**Which value of the strain along [010] under uniaxial stress gives SiGe3O8 (C2) the required density**

In this exercise we ask at which strain along [010] under uniaxial stress the density of SiGe3O8 (C2) reaches 3.55 g/cm³, within 0.01 g/cm³. We answer it with PET-OMAD-S calculations in UPET. Only the settings -2, -1, 0, +1 and +2 % are open to us, so we work with these.

Run one is at 0 % and yields 3.52 g/cm³. So far the result is too low. Here it helps that stretching a crystal usually lowers its density. Following that, we move to -2 %, which gives 3.57 g/cm³. Drawing a straight line through the last two points, we expect the target near -1.2 %. We run the closest setting, -1 %, and get 3.55 g/cm³. We are within the tolerance now, and the search stops.